# Screening crystals that contain indium for a chosen band gap

The question is which of 12 crystals that contain indium has a band gap of 0.535 eV. A tolerance of 0.020 eV is allowed. Each candidate is calculated one at a time with PBE+D3 in GPAW 26.7.0. A separate relaxation with PBE+D3(BJ) gave the crystal structures. The mean atomic mass is known for all candidates. The table gives it.

| candidate | mean atomic mass (u) |
|---|---|
| GaIn3Se2S2 (P3m1) | 79.53 |
| InSbTe3 (R3m) | 123.88 |
| In4PbTe7 (P-3m1) | 129.97 |
| In2SeS (P2/m) | 85.17 |
| InB2As3 (P-3m1) | 60.20 |
| In2BrClO2 (Pmm2) | 62.83 |
| InSb3Te6 (Cm) | 124.57 |
| In2SbBr (Cm) | 107.83 |
| InTe (R3m) | 121.21 |
| In2SbBr (P-6m2) | 107.83 |
| In2SeS (R3m) | 85.17 |
| GaIn2Se3 (Cm) | 89.38 |

For crystals that contain indium, mean atomic masses and band gaps mostly move in opposite directions in earlier results. So a higher mean atomic mass points to a smaller band gap. The choice follows this rule.

The first candidate is GaIn3Se2S2. Its band gap comes out as 0.609 eV. Too high. The next candidate needs a higher mean atomic mass. We take In2SeS (P2/m), at 85.17 u. The result is 0.517 eV. This crystal meets the target of 0.535 eV. The search stops here.